# Searching over the share of S replaced by Se for a wanted shear modulus in MgS (rock salt)

The question is at what share of S replaced by Se the shear modulus of MgS (rock salt) equals 45.52 GPa, give or take 0.40 GPa. Each run is a PBEsol calculation in VASP 6.6.1. The available settings are 0, 50, 75 and 100 %, and no others.

A first run at 100 % comes out at 44.58 GPa. We started at the end of the range, and the result came out too low. That leaves settings on one side only. Next is 50 %, which gives 49.10 GPa. With 50 % and 100 % on opposite sides of the target, the next run is at 75 %, which gives 46.67 GPa. Between 75 % and 100 % there are no other settings, and the target of 45.52 GPa lies between their results. Neither result is within the tolerance, so no setting fits. The best we have is 100 %, giving 44.58 GPa. A linear estimate places the target near 89 %.